Sought: the biaxial strain in the (001) plane that gives Pb4SeS3 (Pm-3m) a minimum direct gap of 1.56 eV ± 0.01 eV. Method: PBE0@PBE. Program: GPAW. The crystal structures were relaxed beforehand with PBE. Calculations are available only at -1.2, 0, +1.2 and +2.4 %.

The search begins at +2.4 % with a result of 1.60 eV. Run 1 was placed at a boundary setting and returned a value above the target. All remaining candidates lie on one side of it. The next run, at 0 %, returned 1.50 eV. A straight line through the last two results puts the target near +1.4 %. At +1.2 %, the nearest setting available, the value is 1.56 eV. This is within the tolerance of the target, and the search ends.